So here's the problem: of 10 crystals that contain lithium, which one has a density of 4.50 g/cm³, to within 0.10 g/cm³? We'll compute the density one candidate at a time, with MACE-MPA-0 in MACE 0.3.16.

For each candidate the mean atomic mass is already available, as listed below.

| candidate | structure | mean atomic mass (u) |
|---|---|---|
| LiCu3O2 | Pn-3m | 38.3 |
| LiSn2SbO6 | R3 | 46.2 |
| Li2ZrAlBO6 | R3m | 21.7 |
| NaLiTa2O6 | Pmm2 | 48.8 |
| Li16Ta2As8O | R-3 | 40.3 |
| Li2ScInO4 | P-3m1 | 29.7 |
| LiAg2Sn | Heusler | 85.3 |
| Li4CdRh2Pb | R3m | 69.1 |
| LiTi2SbO6 | R3 | 32.0 |
| LiLu4AlS8 | F-43m | 70.7 |

Earlier results for crystals that contain lithium show that those with a higher mean atomic mass mostly have a higher density. That gives us a way to choose the next candidate. For the first run we take NaLiTa2O6 and get 6.36 g/cm³. The result is above the target, so we pick a crystal with a lower mean atomic mass, namely Li2ZrAlBO6 at 21.7 u, and get 2.84 g/cm³. If we draw a straight line through the last two points, the target sits at a mean atomic mass near 34.5 u. The closest remaining candidate is LiTi2SbO6, at 32.0 u, which gives 4.47 g/cm³. So this crystal is the match, and the search ends after three runs.